**In4BP5 (Cm): setting the estimated Vickers hardness by varying the share of In replaced by Al**

The aim is to find the share of In replaced by Al that brings the estimated Vickers hardness of In4BP5 (Cm) to 5.6 GPa, with a tolerance of 0.1 GPa. Runs were done with SevenNet-0 in SevenNet. Runs can only be performed at the following settings: 25, 50, 75 and 100 %.

The first run, at 25 %, gives 3.9 GPa. 75 % was taken next, giving 5.0 GPa. This follows because the first run, made at an extreme setting, was too low, so only settings on one side were left. The last step went the right way but not far enough, so 100 % is tried next. It gives 5.6 GPa. This falls within the tolerance, so the search is complete after three runs.